The share of S replaced by Se is sought at which NbS (WC type) has a lattice parameter a of 3.270 Å, within 0.001 Å, using calculations with HSE06 in the unnamed plane-wave code. Calculations are available only at 0, 3.7, 5.56 and 12.5 %.

The initial run at 3.7 % yields 3.276 Å. This is too high, and a single run does not show which way to go, so a second run is made at 5.56 %. It gives 3.279 Å. The direction was wrong, so 0 %, on the other side, is tried next. It gives 3.270 Å. The search thus ends after three runs, the target of 3.270 Å being met within the tolerance.